### A search for a target volume per atom of BaTiO3 (cubic perovskite) by adjusting the strain along [111] under uniaxial stress

At which strain along [111] under uniaxial stress does the volume per atom of BaTiO3 (cubic perovskite) come to 13.15 Å³, within 0.01 Å³? This is answered with calculations using PBE in Quantum ESPRESSO 7.5. At settings other than -1, 0, +1 and +2 %, no runs could be done.

The search begins at 0 %, and the result there is 13.00 Å³. Up to this point the value was too low. It is known that stretching a crystal usually gives it more volume, so the search moved to +1 % and obtained 13.07 Å³. A straight line through the last two runs reaches the target at about +2.1 %. The nearest available setting is +2 %, which gives 13.15 Å³. With 13.15 Å³ at +2 %, the target is met after three runs.

The complete set of runs, in the order in which they were made, is shown in the table below.

| strain (%) | volume per atom (Å³) |
|---|---|
| 0 | 13.00 |
| 1 | 13.07 |
| 2 | 13.15 |